A value of the biaxial strain in the (100) plane is sought for which K2ZrWO6 (P4/mmm) has a mean nearest-neighbour distance of 2.121 Å, within 0.002 Å. The mean nearest-neighbour distance is calculated with PBE using CP2K. The available settings are restricted to -2.4, -1.6, -0.8 and 0 %.

At 0 %, a value of 2.142 Å is obtained. So far the value is too high. It is known that stretching a crystal usually moves its atoms apart, and the search is therefore moved to -1.6 %, where 2.121 Å results. Agreement with the target within the tolerance is reached, and the search is closed, two runs having been made.